### Strain along [001] under uniaxial stress and the mean nearest-neighbour distance of ZnSe (zinc blende)

For ZnSe (zinc blende), the question is which strain along [001] under uniaxial stress gives a mean nearest-neighbour distance of 2.4559 Å within 0.0005 Å. Each run is a Stillinger-Weber calculation in LAMMPS. The entries for this crystal cover -2, -1, 0, +1 and +2 % and no other settings.

The search begins at 0 % with a result of 2.4548 Å. The value so far is too low. Since stretching a crystal usually moves its atoms apart, the next run uses +2 %, which gives 2.4600 Å. Runs at 0 % and +2 % bracket the target. A run at +1 % gives 2.4574 Å. Between the neighbouring settings 0 % and +1 %, the result crosses the target of 2.4559 Å, but both values miss the tolerance. Closest is 0 %, giving 2.4548 Å. A straight line through the two results meets the target at roughly +0.4 %.